At which share of Ga replaced by Al does the lattice parameter c of GaCuS2 (R-3m) come to 20.4844 Å, within 0.0040 Å? Calculations with r2SCAN in the unnamed plane-wave code answer the question. The data set contains runs at 0, 33.3, 66.7 and 100 % only.

We start at 0 % and obtain 20.5741 Å.

A value that is too high at the outermost setting leaves only one direction open. The search therefore tries 66.7 % next and obtains 20.5142 Å.

From a linear estimate through the last two points, the target lies near 100 %. We take 100 %, the nearest setting, and get 20.4863 Å.

This value falls within the tolerance of the target, so the search ends here after three runs.